### Locating the biaxial strain in the (001) plane at which AlInSbAs (Pmm2) attains a given maximum zone-centre phonon frequency without LO shift

The biaxial strain in the (001) plane at which the maximum zone-centre phonon frequency without LO shift of AlInSbAs (Pmm2) attains 309 cm⁻¹, within 1 cm⁻¹, was located by means of PBE calculations in VASP. Runs are available at -1.2, 0, +1.2 and +2.4 % and at no other settings.

At 0 %, the initial run gave a value of 315 cm⁻¹. The result lies above the target. To establish the trend, a second point was calculated at +2.4 %, giving 302 cm⁻¹. A linear estimate based on the last two runs places the target near +1.1 %. We therefore calculated at +1.2 %, the closest available setting, and obtained 309 cm⁻¹. The result is within the tolerance, and no further runs were needed. In total the search took three runs.